We used VASP with PBEsol to work out which pressure gave TaNbN2 (Cm) a density of 9.88 g/cm³, allowing 0.02 g/cm³ either way. Only the settings 0, 3, 6 and 12 GPa are admissible for the calculations.

To begin with we ran at 0 GPa, and the result was 9.76 g/cm³.

Since pressure raises the density, and our value was too low, we went to 6 GPa next. It came out at 10.00 g/cm³.

The linear estimate from the last two runs put the target at about 3.0 GPa, so we went to 3 GPa, the nearest available setting. That gave 9.88 g/cm³.

That landed within the tolerance, which ended the search.